**Which thickness of a hydrogen-capped film with (110) faces yields the wanted band gap in C (diamond)**

Which thickness of a hydrogen-capped film with (110) faces gives C (diamond) a band gap of 5.128 eV? A deviation of up to 0.010 eV is accepted. The band gap is calculated with GLLB-SC in GPAW. The geometries come from an earlier relaxation with PBEsol. The choice of setting is limited to 5, 10.1, 15.1 and 20.1 Å.

The first run, at 20.1 Å, gives 5.100 eV. The value from the first run is too low. That run used an extreme setting, so every remaining setting lies on one side. We try 15.1 Å next and get 5.103 eV. The last step went the right way, but not far enough. We go further, to 5 Å, and get 5.438 eV. The target lies between the results at 5 Å and 15.1 Å. So we try 10.1 Å, between them. It gives 5.135 eV. That is within the tolerance, so no further run is needed. Total: four runs.